We are looking for an effective hole mass of 1.942 mₑ, within 0.070 mₑ, among 11 crystals of four elements. The effective hole mass is calculated for one crystal at a time, with PBE in SIESTA. The structures used here were relaxed beforehand with PBEsol. Here is the band gap of each candidate, taken from earlier calculations.

| candidate | structure | band gap (eV) |
|---|---|---|
| LaNbSn2O6 | Fm-3m | 1.3 |
| ScAlInN3 | I4mm | 0.8 |
| ScAl4BN6 | P3m1 | 2.4 |
| Sc6Al3InN10 | Pm | 0.7 |
| ScTa2AlO8 | P2 | 3.5 |
| Mg2SiSnN4 | Pc | 2.4 |
| Al3In2As4P | Imm2 | 1.3 |
| HfSnPb2O6 | I4mm | 2.4 |
| Zn2CdHgS4 | Cm | 1.1 |
| InGaZnO4 | R3m | 1.4 |
| Ga3In2As3P2 | Cm | 0.6 |

This trend holds for crystals of four elements in earlier results: a larger band gap mostly comes with a larger effective hole mass. It helps us decide which candidate to try.

We start with ScAlInN3, which gives 0.701 mₑ. Since the result is too low, ScAl4BN6 comes next. Its band gap of 2.4 eV is larger. The calculation gives 1.110 mₑ. This is too low, so a crystal with a larger band gap is chosen next: ScTa2AlO8, with a band gap of 3.5 eV. It gives 1.944 mₑ. The result is close enough, so the search can stop here with this crystal.